The task is to find the strain along [110] under uniaxial stress at which AlSb (zinc blende) has a transverse strain of 0.511 %. A deviation of 0.050 % is allowed. Each run is a calculation with PBEsol, done in SIESTA 5.4.2. The allowed settings are -1.5, -0.75, +0.75 and +1.5 %. We cannot run a calculation at any other setting.

Start with -0.75 %. The calculation returns 0.253 %. The value so far is too low. We know that a crystal that is stretched in one direction usually shrinks across it. So the next setting is -1.5 %, on the side this points to. It gives 0.510 %. This is within the tolerance, so the search ends.